## Finding the share of Ir replaced by Co that sets the mean nearest-neighbour distance of Ga3Ir (P4_2/mnm)

Target: a mean nearest-neighbour distance of 2.37 Å ± 0.01 Å for Ga3Ir (P4_2/mnm). Setting varied: share of Ir replaced by Co. Method: PBEsol in VASP 6.6.1. Runs are available only at 0, 25, 50, 75 and 100 %.

At 75 %, the starting point, the result is 2.35 Å. Since the result lies below the target and the direction of change is not yet known, a second run follows at 25 %: 2.41 Å.

From the last two runs, a straight line places the target at roughly 58 %, so the nearest available setting, 50 %, is run next and gives 2.37 Å. The search is complete after three runs, since this value is within the tolerance.